Selecting from films that contain niobium by density of states near the Fermi level

This section looks for a crystal among 13 films that contain niobium whose density of states near the Fermi level is 0.32 states/eV per atom, within 0.02 states/eV per atom. Candidates are calculated one after another with PBE in Quantum ESPRESSO.

Each candidate's mean nearest-neighbour distance comes from earlier calculations and is shown in the following table.

```
candidate        crystal structure    film  mean nearest-neighbour distance (Å)
TiNbGe4(110)                  F222   4.4 Å                               2.5468
Hf3TiNb2N6(100)               C2/m  13.4 Å                               2.1764
NbW(010)                      Cmmm  18.2 Å                               2.7677
TiNbCN(11-20)                  R3m   7.7 Å                               2.0749
NbAl3Pt2(110)               Pmc2_1   7.4 Å                               2.4992
HfNbC2(11-20)                P-6m2   9.6 Å                               2.1879
Nb3Te4(0001)                P6_3/m   7.3 Å                               2.7273
Nb5VN3(010)                     Cm  13.7 Å                               2.0774
YNbSi4(010)                   Amm2   7.3 Å                               2.5505
TiNb2C3(010)                  Immm   6.7 Å                               2.1469
NbC(0001)                 P6_3/mmc   4.4 Å                               2.1488
TiTaNbC3(110)                 I4mm   8.9 Å                               2.1198
HfNb3N4(100)                  Imm2   6.0 Å                               2.0849
```

For films that contain niobium, earlier results suggest that the density of states near the Fermi level is mostly higher where the mean nearest-neighbour distance is larger. Candidates are chosen with this in mind. The search begins with TiNb2C3(010), which gives 0.26 states/eV per atom. With the result too low, HfNbC2(11-20) follows, having a larger mean nearest-neighbour distance of 2.1879 Å. It gives 0.62 states/eV per atom. The result exceeds the target. Moving to a smaller mean nearest-neighbour distance, the next candidate is NbC(0001) (2.1488 Å), which gives 0.49 states/eV per atom. Outcome of the search: no match. From the guiding rule and the results so far, the mean nearest-neighbour distance sought is between 2.1469 Å and 2.1488 Å. Among the candidates that remain untried, none has a value in this range. Of all the computed crystals, TiNb2C3(010) came closest, at 0.26 states/eV per atom.